The question here is which of 9 phosphorus-doped crystals that contain sulfur has a change in volume per atom of -0.722 %, within 0.060 %, with the change in volume per atom calculated for one candidate at a time at the r2SCAN+D3(BJ)-ATM level in the unnamed plane-wave code. The distance to the site's neighbours of each candidate is known from earlier calculations and is listed in the following table.

| candidate | crystal structure | defect | mean distance to neighbours (Å) |
|---|---|---|---|
| SnSeS | P-3m1 | P-doped, −0.8% biaxial strain in the (0001) plane, cell of 24 atoms | 2.6345 |
| Mg3Cd3Se5S | P3m1 | P-doped, cell of 48 atoms | 2.5097 |
| WMo3S8 | Pmm2 | P-doped, cell of 24 atoms | 2.4097 |
| Hf2TeSe2S | P3m1 | P-doped, cell of 24 atoms | 2.5301 |
| Zn6TeSe3S2 | P2 | P-doped, cell of 24 atoms | 2.3396 |
| ZrSn2SeS5 | P3m1 | P-doped, cell of 36 atoms | 2.6211 |
| Nb3S4 | P6_3/m | P-doped, cell of 28 atoms | 2.5346 |
| WSeS | P3m1 | P-doped, cell of 48 atoms | 2.4242 |
| ZrMoS4 | P-6m2 | P-doped, −1.6% biaxial strain in the (0001) plane, cell of 24 atoms | 2.5875 |

The choice of candidates was guided by earlier results for phosphorus-doped crystals that contain sulfur, in which a larger distance to the site's neighbours is mostly accompanied by a larger change in volume per atom.

The first calculation, for P-doped Nb3S4, returns 0.083 %. Because the last value is too high, P-doped WSeS is chosen next for its smaller distance to the site's neighbours of 2.4242 Å, yielding -0.431 %. The linear estimate points to a distance to the site's neighbours of about 2.3617 Å, and among the crystals still available P-doped Zn6TeSe3S2, at 2.3396 Å, lies closest. It gives -1.416 %. A straight line through the last two results puts the target at a distance to the site's neighbours of about 2.3992 Å. Of the remaining candidates, P-doped WMo3S8 comes nearest with 2.4097 Å, and it gives -1.022 %. Taken together, the results obtained so far and the rule that guided the search place the desired crystal at a distance to the site's neighbours between 2.4097 Å and 2.4242 Å, yet none of the untried candidates falls within that window. The closest value came from P-doped WSeS, at -0.431 %.